We need the share of Si replaced by Sn that brings the maximum zone-centre vibration frequency of SiGe (wurtzite) to 398.9 cm⁻¹, within 2.0 cm⁻¹. Runs are made with PBEsol in the unnamed code. The run grid is fixed at 0, 33.3, 50, 83.3 and 100 %. Points between these settings cannot be run.

The first run is at 83.3 %. It gives 361.6 cm⁻¹. Below target. We try 33.3 % to learn which way to move. It gives 399.2 cm⁻¹. This falls within the tolerance, and the search is done. For reference, interpolation puts exactly 398.9 cm⁻¹ at about 33.7 %.